Goal: a maximum zone-centre phonon frequency without LO shift of 792 cm⁻¹, within 20 cm⁻¹. Candidates: 15 crystals of space group P-6m2. Method: SevenNet-0 in SevenNet, one candidate per run. Each candidate has a known mean nearest-neighbour distance from earlier calculations. See the table.

| candidate | mean nearest-neighbour distance (Å) |
|---|---|
| RbZnCO3F | 1.7454 |
| HfTiN2 | 2.1932 |
| MgCuO2 | 2.0516 |
| Ta2VN3 | 2.1907 |
| Ni2BrN | 2.2273 |
| KCdGeO3F | 1.9851 |
| Al2CO | 2.0051 |
| LiIn3Fe6Sb3 | 2.7000 |
| LiSc4Pb | 2.9897 |
| Li2TaNbP2F2 | 2.2487 |
| Zr3Hf | 3.1896 |
| Sc2AlInO6 | 2.0160 |
| In2CdSnO6 | 2.0956 |
| AlGaIn2S6 | 2.4598 |
| LiMn6In3Sb3 | 2.7120 |

Earlier results for crystals of space group P-6m2 show that a larger mean nearest-neighbour distance mostly goes with a lower maximum zone-centre phonon frequency without LO shift. We use this to choose.

In2CdSnO6 is calculated first. Its maximum zone-centre phonon frequency without LO shift is 657 cm⁻¹. The value is too low. A smaller mean nearest-neighbour distance should help, so we try KCdGeO3F (1.9851 Å). It gives 798 cm⁻¹. This is the crystal we were looking for.